Setting the pressure so that CdS (zinc blende) has the required lattice parameter a

Which pressure gives CdS (zinc blende) a lattice parameter a of 5.752 Å, within 0.009 Å? Runs with PBEsol in SIESTA settle this. Only 0, 2, 4 and 8 GPa may be used as settings for the runs.

Run 1 at 0 GPa: 5.804 Å.

At present the value is too high. It is known that pressure usually shortens the lattice parameters, so the search moves to 2 GPa. This gives 5.751 Å.

This is within the tolerance of the target, so the search ends here.

By interpolation, the setting for exactly 5.752 Å is about 1.96 GPa.